### Searching among films with (110) faces that contain arsenic for a given ionisation energy

The question is which of 11 films with (110) faces that contain arsenic reaches an ionisation energy of 5.15 eV, within 0.03 eV. We answer it by calculating one candidate after the other with PBE in GPAW.

Below is the band gap of each candidate, taken from earlier calculations.

```
candidate           crystal structure                     film  band gap (eV)
InAs(110)                 zinc blende                    6.5 Å          0.524
ScAsO4(110)                  I4_1/amd                    7.2 Å          3.138
BAs(110)                  zinc blende                   10.2 Å          0.421
Al3SbAs2(110)                       –  12 Å, Sb at the surface          0.412
AlBAs2(110)                      C2/m                    3.5 Å          0.278
Ga2AsP(110)                         –    8 Å, P at the surface          1.081
Sr3Ca6BiAs2P3(110)                  –   9 Å, As at the surface          0.185
In5Sb2As3(110)                      –  11 Å, Sb at the surface          0.355
CdGeAs2(110)                    I-42d                    6.4 Å          0.469
TlAs(110)                           –   9 Å, As at the surface          0.283
GaAs(110)                 zinc blende                   14.2 Å          0.765
```

Among films with (110) faces that contain arsenic, a larger band gap has mostly gone together with a higher ionisation energy in earlier results, and this guides our choice.

We begin with ScAsO4(110), for which the calculation gives 7.80 eV. Too high, then, and so the next candidate should have a smaller band gap. We take GaAs(110) (0.765 eV) and find 4.91 eV. The last two results, joined by a straight line, reach the target at a band gap of roughly 0.962 eV. Ga2AsP(110), with 1.081 eV, is the nearest candidate left, and its result is 5.14 eV. This is the crystal we were looking for, and the search ends here after three runs.